For SrRuO3 (I4/mcm), the aim is a density of 6.272 g/cm³, within 0.008 g/cm³. The question is what pressure gets there, and BEEF-vdW calculations in VASP 6.6.1 answer it. The calculations can only be run at a fixed set of settings: 0, 1.5, 3 and 4.5 GPa.

Starting at 3 GPa, the calculation gives 6.328 g/cm³. It is well established that pressure raises the density. Given that the current value is too high, 1.5 GPa is the natural next choice, and it yields 6.271 g/cm³. Close enough: the search is complete.